A target change in volume per atom among aluminium-doped crystals that contain oxygen

Among 12 aluminium-doped crystals that contain oxygen, which reaches a change in volume per atom of 12.1 % to within 0.1 %? Calculations with MACE 0.3.16 at the MACE-MPA-0 level, one crystal at a time, decide it. Below are the distances to the site's neighbours of the candidates, as found in earlier calculations.

| candidate | crystal structure | defect | mean distance to neighbours (Å) |
|---|---|---|---|
| ZnGeO3 | R3c | Al-doped, cell of 40 atoms | 1.914 |
| Si2N2O | Cmc2_1 | Al-doped, cell of 30 atoms | 1.822 |
| BaZrO3 | cubic perovskite | Al-doped, cell of 40 atoms | 2.048 |
| ZnSiO3 | R32 | Al-doped, cell of 40 atoms | 1.936 |
| SnC3O8 | C2 | Al-doped, cell of 24 atoms | 1.755 |
| SiCO4 | C222_1 | Al-doped, cell of 24 atoms | 1.759 |
| MgZnSn2O6 | R3 | Al-doped, cell of 40 atoms | 1.977 |
| Ta2NiO6 | P4_2/mnm | Al-doped, cell of 36 atoms | 1.975 |
| HfGe2SnO8 | I-4 | Al-doped, cell of 48 atoms | 1.824 |
| Zn5CdO6 | P3m1 | Al-doped, cell of 36 atoms | 1.818 |
| GeSn3O8 | Cmmm | Al-doped, cell of 24 atoms | 1.960 |
| InGaZnO4 | R3m | Al-doped, cell of 28 atoms | 1.830 |

The choice is guided by earlier results for aluminium-doped crystals that contain oxygen: where the distance to the site's neighbours is larger, the change in volume per atom is mostly smaller.

First up is Al-doped SiCO4: −0.5 %. Below the target, hence Al-doped SnC3O8 next, whose distance to the site's neighbours of 1.755 Å is smaller. Result: 12.1 %. The result is within tolerance, so this is the crystal sought, and the search ends after two runs.